To find the pressure at which MgCu2O3 (P4mm) attains a density of 4.416 g/cm³, within 0.070 g/cm³, we performed a series of rev-vdW-DF2 calculations with VASP 6.6.1. Since runs are possible only at 0, 3, 6 and 12 GPa, the answer is restricted to these values.

The first calculation, at 3 GPa, gives 4.926 g/cm³.

It is known that pressure raises the density. As the current result was too high, this pointed to 0 GPa as the next setting, and the run there gave 4.436 g/cm³. This value lies within the tolerance, so the search was complete after two runs.